## Finding the shear strain ε_xy at which Be2C (Fm-3m) reaches a target band gap

The goal is a band gap of 1.07 eV for Be2C (Fm-3m), within 0.01 eV, by adjusting the shear strain ε_xy. The runs below were done with PBE in the unnamed code. Runs can be set up at 0, +0.29, +0.57, +0.86, +1.14, +1.43, +1.71 and +2 %, but not at any setting other than these.

Starting at 0 %, the calculation gives 1.17 eV. At an end of the range, the first value was too high. There is nothing further out to try, so the search steps inward to +0.29 %, where the value is 1.16 eV. The last step went the right way but not far enough, so the next run is at +0.57 %, further on. It gives 1.15 eV. Still short of the target, though moving the right way, so I continued to +0.86 %, which gives 1.13 eV. From a straight line through the two most recent results, the target should be at about +1.73 %. The run at +1.71 %, as close as possible to that, gives 1.07 eV. That counts as a match for the target, and the search is finished after five runs.